Protocol: selecting one of the crystals of space group P4mm by its maximum lasting d-shell moment

I want to find, among 11 crystals of space group P4mm, one with a maximum lasting d-shell moment of 0.500 μB, within 0.020 μB. I compute the candidates one after another with PBEsol+DMFT in w2dynamics 1.1.5 on the bands of Quantum ESPRESSO 7.5. For the structures, I used those obtained earlier by relaxation with PBEsol. The calculations assume a paramagnet at 600 K.

Earlier calculations give the following maximum instantaneous d-shell moment for the candidates.

```
candidate	max. instantaneous moment of a d shell (μB)
TaAlCoIr	1.40
TaAlCoPt	1.40
AlGaCo2Cu2Ru2	1.53
AlCoCuRu	1.50
TaAlCoRu	1.45
BaTiSe3	1.50
GaCoCuRu	1.53
HfTiCu3	1.69
HfTiAg3	1.76
HfTiRu3	1.60
BaTiS3	1.47
```

I guide the choice by a trend seen in earlier results for crystals of space group P4mm: those with a larger maximum instantaneous d-shell moment mostly have a larger maximum lasting d-shell moment.

I start with GaCoCuRu. Its maximum lasting d-shell moment comes out as 0.607 μB. With the result above the target, I go to a smaller maximum instantaneous d-shell moment and calculate BaTiS3 (1.47 μB). It gives 0.000 μB. Since the result falls short of the target, I choose AlCoCuRu, with a larger maximum instantaneous d-shell moment of 1.50 μB. It yields 0.506 μB. That matches the target of 0.500 μB within the tolerance, and I stop after three runs.